Our aim was to tune the biaxial strain in the (111) plane until the volume per atom of AlSb (zinc blende) came within 0.08 Å³ of 30.05 Å³. All runs were done in Quantum ESPRESSO with PBEsol. The runs were limited to -2, -1, 0, +1 and +2 %, so no other settings were available to us.

At −1 %, the result is 28.73 Å³. Our current value is too low. From physics we expect that stretching a crystal usually gives it more volume. Following that, we chose +1 %, and it gave 29.57 Å³. Drawing a straight line through the last two results puts the target near +2.1 %, so we ran the closest available setting, +2 %, and got 30.00 Å³. That lies within the tolerance of the target, so no more runs are needed.